### Ge5Sn3Se4S4 (single layer): finding the right biaxial strain in its plane for a target minimum direct gap

Here's the question. At what biaxial strain in its plane does the minimum direct gap of Ge5Sn3Se4S4 (single layer) reach 0.929 eV, within 0.007 eV? We answer it with LDA calculations in PySCF 2.15.1. The geometries here were relaxed with PBEsol first. These calculations used them as they were. Runs are possible at 0, +1, +2 and +3 %. That's the full list.

Start with 0 %. It comes out at 0.831 eV. The first run used the extreme setting. Its value came out too low. That leaves one direction. We try +2 % and get 0.928 eV. That is close enough to 0.929 eV. The search is done after two runs.